Which of the crystals of space group C2 meets the density requirement

Goal: pick, from 8 crystals of space group C2, a crystal with a density of 6.852 g/cm³ within 0.200 g/cm³. The density comes from PET-OMat-S runs in UPET, one candidate at a time.

The mean atomic mass is known beforehand for each candidate:

| candidate | mean atomic mass (u) |
|---|---|
| Na6HS2Cl | 23.85 |
| Si3GeO8 | 23.74 |
| Nb4AsP3 | 67.43 |
| Ta2NbSi3Ge3 | 84.11 |
| Ti4Si7Ge | 38.39 |
| Cu3PSe2S2 | 55.46 |
| Ge4Se5S3 | 65.13 |
| HfNiSi2Ge2 | 73.10 |

For crystals of space group C2, earlier results link a higher mean atomic mass to a higher density in most cases, and the search follows this trend.

First, Cu3PSe2S2 yields 4.807 g/cm³. That is too low, so the next candidate has a higher mean atomic mass: HfNiSi2Ge2, at 73.10 u. It gives 7.724 g/cm³. A straight line through the last two results puts the target at a mean atomic mass of about 67.83 u. The closest remaining candidate is Nb4AsP3, at 67.43 u, and it gives 6.745 g/cm³. This crystal meets the target of 6.852 g/cm³, so the search ends after three runs.